The task is to identify which of 10 crystals of three elements has an elastic constant C11 of 623.42 GPa, within 20.00 GPa. The elastic constant C11 is calculated for one candidate at a time with r2SCAN in the unnamed code.

Values of the mean nearest-neighbour distance from earlier calculations are available for all candidates and are tabulated below.

| candidate | mean nearest-neighbour distance (Å) |
|---|---|
| Ti6AlNi (Pm-3) | 2.5105 |
| InAg2Au (P-3m1) | 2.8926 |
| HfNbB4 (P6/mmm) | 2.0260 |
| ScAlN2 (P4/mmm) | 2.1529 |
| Ta2SiC (P4/mmm) | 2.4045 |
| LiAlSi (P4/nmm) | 2.5862 |
| AlInO3 (R-3c) | 1.9405 |
| ThSiO4 (I4_1/amd) | 1.7604 |
| PdSnBr6 (R-3) | 2.6058 |
| ZrHfC2 (P4/mmm) | 2.3380 |

Among crystals of three elements, a larger mean nearest-neighbour distance has in earlier results mostly gone with a lower elastic constant C11. The choice of candidates is guided accordingly. Starting with Ta2SiC, the calculation yields an elastic constant C11 of 389.36 GPa. The result lies below the target, so HfNbB4 is taken next because of its smaller mean nearest-neighbour distance of 2.0260 Å. It gives 610.75 GPa. This is the crystal that was sought, and the search ends.